# Finding a crystal with a chosen minimum direct gap among crystals that contain sulfur

We have 10 crystals that contain sulfur and want the one whose minimum direct gap is 1.33 eV, give or take 0.10 eV. Each candidate is calculated separately with revTPSS in VASP 6.6.1. Before these calculations, the structures had been relaxed with a different method, PBEsol. The mean atomic mass is already known for every candidate, as listed below.

```
candidate      structure  mean atomic mass (u)
Ge5Te2Se2S            Cm                    81
ZnBeS2            P6_3mc                    35
Rb4GeS4            P-43m                    60
BaPbC2S2N2Cl2         Pm                    53
OsSbS             P2_1/c                   115
KCSN                Pbcm                    24
AlGa2InS6             R3                    47
Na2SO4              Cmcm                    20
MgPb2SeS2           P3m1                    97
LaInTeS              R3m                   103
```

For crystals that contain sulfur, previous results suggest that the mean atomic mass and the minimum direct gap tend to move in opposite directions. So a candidate with a higher mean atomic mass is likely to have a smaller minimum direct gap.

First up is MgPb2SeS2, with a minimum direct gap of 1.62 eV. We are above the target, so I chose LaInTeS, which has a higher mean atomic mass (103 u). The calculation gives 1.53 eV. The result is above the target, so I moved to a crystal with a higher mean atomic mass, namely OsSbS (115 u). That gives 1.37 eV. So this crystal is the one, found after three runs.